# Dependence of the band gap of KNbO3 (R3m) on biaxial strain in the (0001) plane

At which biaxial strain in the (0001) plane does the band gap of KNbO3 (R3m) come to 4.03 eV, within 0.01 eV? This is determined from HSE06 calculations carried out in VASP. Prior to these calculations, all structures were relaxed with PBE. Calculations can be carried out only at -1, 0, +1 and +2 %.

The search begins at 0 %, where the value is 3.97 eV. This is below the target. To establish which way the value changes, a second run is made at −1 %, with the result 3.89 eV. From a linear estimate based on the last two runs, the target lies at about +0.8 %. The next run is therefore made at +1 %, the nearest available setting, and gives 4.03 eV. Since this is within the tolerance, the search terminates here, having required three runs.